Here the goal is a density of 9.42 g/cm³ for W3MoTe2Se6 (Pm), to within 0.02 g/cm³, by adjusting the biaxial strain in the (001) plane. I did the calculations with PBE+D3(BJ) in VASP. Runs are only possible at -2.4, -1.6, -0.8 and 0 %, so I'll stick to those.

My first run was at 0 %, which gives 9.07 g/cm³.

So far the value is too low. We know that stretching a crystal usually lowers its density, so the next setting I tried was -1.6 %. It gave 9.30 g/cm³.

The straight line through the last two results hits the target around -2.43 %. The closest setting is -2.4 %, and that gives 9.42 g/cm³.

This is close enough to 9.42 g/cm³, so no further runs were needed.